The question addressed here is at which thickness of a film with (11-20) faces the minimum direct gap of MgCdSeS (P3m1) reaches 2.661 eV, within 0.020 eV, and it is answered by MS2 calculations in VASP. Structural relaxation had been performed earlier with r2SCAN, and the resulting crystal structures were used as they were. Calculations are available only at 6.2, 8.3, 10.4 and 12.5 Å, so the answer can be given only in terms of these settings.

Starting at 12.5 Å, the first run returns 2.267 eV.

With the first run at one end of the range producing a value that was too low, only settings lying on one side were left to examine. Of these, 8.3 Å came next, and the result was 2.539 eV.

The last step went in the right direction but not far enough, so the next run is made further on, at 6.2 Å, giving 2.658 eV.

This falls within the tolerance around the target of 2.661 eV, so the search closes after three runs.